## The pressure at which TiNbMo2N4 (Cm) reaches a target lattice parameter c

The question here is which pressure gives TiNbMo2N4 (Cm) a lattice parameter c of 5.3640 Å, within 0.0010 Å. We calculate the lattice parameter c with PBEsol, using VASP. Only the settings 0, 1.5, 3 and 4.5 GPa are open to us for calculations.

The search starts at 0 GPa, where the result is 5.3722 Å. The current value is too high, and pressure usually shortens the lattice parameters. The next setting is therefore 1.5 GPa. It returns 5.3640 Å. The search stops here, with two runs in total, because this value matches 5.3640 Å closely enough.